For 14 crystals of space group R3m I look for a longitudinal speed of sound of 6.82 km/s, allowing 0.10 km/s. The longitudinal speed of sound is calculated in SevenNet with SevenNet-0, one candidate after another. I list the mean nearest-neighbour distance of each candidate as found in earlier calculations.

| candidate | mean nearest-neighbour distance (Å) |
|---|---|
| Al5AsP2N2 | 2.1180 |
| Nb2MnCoSb2 | 2.5698 |
| MgSnAs2 | 2.6212 |
| Ga7As2P5 | 2.3872 |
| Al7Sb2As2P3 | 2.4378 |
| Co2CuAg | 2.4938 |
| ZrTaSiC | 2.3573 |
| AlB4As4N | 1.9513 |
| GdY2Fe9 | 2.5825 |
| Zr2Hf2NbN5 | 2.2457 |
| CdPbSeS | 2.8689 |
| Ga3InSb2P2 | 2.4962 |
| MgScGaO4 | 1.9909 |
| Ge9Sn | 2.5094 |

Among crystals of space group R3m, a larger mean nearest-neighbour distance has mostly gone with a lower longitudinal speed of sound in earlier results. I let this guide which candidate to try.

For Ga7As2P5, the first candidate, the result is 4.97 km/s.

That is too low, so I turn to a crystal with a smaller mean nearest-neighbour distance: MgScGaO4, whose mean nearest-neighbour distance is 1.9909 Å. It gives 7.44 km/s.

A straight line through the last two results puts the target at a mean nearest-neighbour distance of about 2.0904 Å. Of the candidates left, Al5AsP2N2 comes nearest with 2.1180 Å, and it gives 6.79 km/s.

This crystal meets the target of 6.82 km/s, so the search ends here.